**Locating a crystal with a given mean nearest-neighbour distance among crystals that contain nitrogen**

We search 15 crystals that contain nitrogen for a mean nearest-neighbour distance of 1.596 Å, with a tolerance of 0.010 Å, calculating one candidate at a time with TPSS in VASP.

The table below lists the mean atomic mass of each candidate, which is already known.

| candidate | structure | mean atomic mass (u) |
|---|---|---|
| TiMoN | P3m1 | 52.6 |
| SrCN2 | R-3m | 31.9 |
| Ge3N4 | I-43d | 39.1 |
| ZrHfMo2N4 | P4/mmm | 64.7 |
| ZnSiN2 | R-3m | 30.4 |
| ZnSnN2 | P3m1 | 53.0 |
| Al3P2N | Imm2 | 26.2 |
| YScGaN3 | P3m1 | 40.9 |
| ZnSnN2 | R-3m | 53.0 |
| ZrWN2 | P-6 | 75.8 |
| TaMoN | P3m1 | 97.0 |
| LiRuN | P6_3mc | 40.7 |
| ZnGeN2 | R-3m | 41.5 |
| Ca2ZnN2 | I4/mmm | 34.7 |
| AlGa2N3 | P3m1 | 34.7 |

Earlier results for crystals that contain nitrogen show that those with a higher mean atomic mass mostly have a larger mean nearest-neighbour distance, and we use this to guide the choice.

1. The first candidate is TaMoN, whose mean nearest-neighbour distance comes out at 2.147 Å.
2. This is too high, so the next candidate should have a lower mean atomic mass: SrCN2, with 31.9 u. It gives 1.589 Å.

That matches the target of 1.596 Å within the tolerance, and the search is complete after two runs.